Using MACE-MPA-0 in MACE 0.3.16, the pressure was adjusted from run to run to bring the lattice parameter b of VGaS4 (Cmmm) to 8.36 Å, within 0.03 Å. The available settings are limited to 0, 3, 6 and 12 GPa.

A first calculation at 3 GPa returns 8.00 Å.

The value so far is too low. Since pressure usually shortens the lattice parameters, the next run used 0 GPa, which gave 8.34 Å.

The value is accepted, being within the tolerance, and the search ends.